We want to find the biaxial strain in the (001) plane at which TiNbVO6 (Cm) has a maximum atomic spin moment of 1.577 μB, within 0.010 μB. The runs are done with PBE, using VASP. The calculations are limited to a fixed set of settings, namely -3, -1.5, 0, +1.5 and +3 %, and no values in between are available.

The first calculation is done at 0 %. It gives 1.632 μB. We are too high, but one run does not show which direction lowers the value. A second run at +3 % gives 1.676 μB. A linear estimate from the last two runs puts the target at roughly -3.7 %. The nearest setting is -3 %, which gives 1.553 μB. If we draw a straight line through the last two points, it meets the target near -1.8 %. We take -1.5 %, the closest setting we have, and obtain 1.606 μB. No setting delivers a result within the tolerance. The target of 1.577 μB is bracketed by the adjacent settings -3 % and -1.5 %, but neither one is close enough. We therefore report -3 %, with 1.553 μB, as the nearest, and note that a linear estimate puts the target at about -2.3 %.